## Searching among crystals that contain tin for a crystal with a set mean nearest-neighbour distance

Goal: one of 11 crystals that contain tin with a mean nearest-neighbour distance of 2.408 Å, within 0.030 Å. Candidates are calculated singly with LDA in VASP.

The mean atomic mass of all candidates is known beforehand. It is given in the following table.

```
candidate      structure  mean atomic mass (u)
Si2GeSn             P3m1                 61.88
CuSn           NiAs type                 91.13
Li6Zn2Ir6GeSn       Fmm2                 94.82
SnO2              P6_422                 50.24
TiSnSO2             Pmm2                 46.13
WSiSn                 Cm                110.21
CdGe2SnO7             C2                 44.40
BaSrHfSnO6        P4/mmm                 61.81
SiSnPb2O8           Immm                 57.43
Si2GeSn               Cm                 61.88
ZrSnPb2O6         P4/mmm                 72.03
```

The choice follows what earlier results show for crystals that contain tin, namely that the mean nearest-neighbour distance tends to rise with the mean atomic mass.

First I calculate CuSn and get 2.563 Å. Too high, so I move to a lower mean atomic mass and pick Si2GeSn (P3m1) (61.88 u). The result is 2.425 Å. This is the crystal I was looking for, so the search ends here.